For LiO (P6_3/mmc), the pressure giving a density of 2.526 g/cm³, within 0.008 g/cm³, was sought. The runs used PET-MAD-S 1.6+D3(BJ) in UPET. Runs were available for 0, 1.5, 3, 4.5 and 6 GPa, and only for these.

The search began at 0 GPa, which gave 2.480 g/cm³. It is known that pressure raises the density. With the value too low, 3 GPa was chosen next and gave 2.563 g/cm³.

The straight line through the last two points crossed the target at about 1.7 GPa. At 1.5 GPa, the nearest setting, the result was 2.523 g/cm³. Since this met the target within the tolerance, the search was complete after three runs.